The aim was to find which of 15 crystals that contain aluminium had a band gap of 4.2 eV, within 0.2 eV. The band gap was calculated for one candidate at a time with PBE in CP2K. Before these calculations, all structures were relaxed with PBEsol. The following table lists the mean atomic mass of each candidate, which was known before any calculation.

```
candidate,mean atomic mass (u)
Al2SnO5 (Pnma),31.6
YAlGa2N4 (P3m1),38.9
Ca4Al6O13 (I-43m),23.1
AlGaIn2Sb2As2 (Fmm2),90.0
TaAlC2 (P3m1),58.0
TaAlCo2 (P4/mmm),81.4
AlGaPN (Pmm2),35.4
Al3Cu2Ag (P4/mmm),52.7
SrAl2SnO6 (R32),35.6
TaAlO4 (Cmc2_1),45.3
Al3Fe2Ni (P-3m1),41.9
YScAlN3 (Cm),33.8
Lu2ScAlO6 (R-3),51.8
TiAlCoPt (P4mm),82.2
Al2Os (I4/mmm),81.4
```

Earlier results for crystals that contain aluminium showed that those with a higher mean atomic mass mostly had a smaller band gap. This guided the choice of candidates.

First, YAlGa2N4 was calculated, giving 2.0 eV. Since the value was too low, Al2SnO5 was calculated next, as its mean atomic mass of 31.6 u was lower. The result was 2.7 eV. Being too low, this pointed to a crystal with a lower mean atomic mass. The choice was Ca4Al6O13, with 23.1 u, and it gave 4.1 eV. With this, the crystal matching 4.2 eV had been found, after three runs.